This page tracks a search among 10 crystals that contain oxygen. The goal is a minimum direct gap of 5.1 eV, give or take 0.2 eV. Candidates are calculated one by one with LAK in VASP. Before these calculations, all structures had been relaxed with PBEsol. Each candidate comes with a known mean atomic mass, shown here.

```
candidate           mean atomic mass (u)
SiGeO4 (Cmmm)                       27.5
MgZnO2 (I-42d)                      30.4
ScNbPb2O6 (P4/mmm)                  64.8
Zn3Cd2O5 (R3m)                      50.1
Sc2AlInO6 (R3)                      32.8
In2GeSnO7 (Cm)                      48.5
LiBeBO3 (P-1)                       12.5
Nb2AgBiO6 (Pmm2)                    59.9
LaIn2SbO6 (P-3m1)                   58.6
BaGeP2O8 (C2/m)                     33.3
```

The choice is guided by earlier results for crystals that contain oxygen. They show that a higher mean atomic mass mostly comes with a smaller minimum direct gap.

We start with ScNbPb2O6. The result is 1.9 eV. Below target. The next choice is BaGeP2O8, with a lower mean atomic mass of 33.3 u. Its result is 5.4 eV. The result is above the target. The next candidate should have a higher mean atomic mass. We take In2GeSnO7, whose mean atomic mass is 48.5 u, and get 2.7 eV. After three runs, the search ends without a match. The results point to a mean atomic mass between 33.3 u and 48.5 u for the wanted crystal. No candidate left to try has a mean atomic mass in that window. The nearest value came from BaGeP2O8, with 5.4 eV.